### Setting the in-plane stress of Zr2AlN (P6_3/mmc) by biaxial strain in the (0001) plane

The aim here is to find the biaxial strain in the (0001) plane at which Zr2AlN (P6_3/mmc) has an in-plane stress of 2.56 GPa, give or take 0.60 GPa. Each run uses PET-MAD-S 1.6 in UPET. The available settings are limited to -2, -1, +1 and +2 %.

We start at -2 %, which gives -5.84 GPa. The current value is too low. It is known that more stretching needs more tensile stress, so -1 % is the sensible next setting. It gives -2.96 GPa. Using a straight line through the two latest runs, the estimate is about +0.9 %. The nearest setting available is +1 %. Result: 2.79 GPa. Close enough to 2.56 GPa, so no further runs are needed.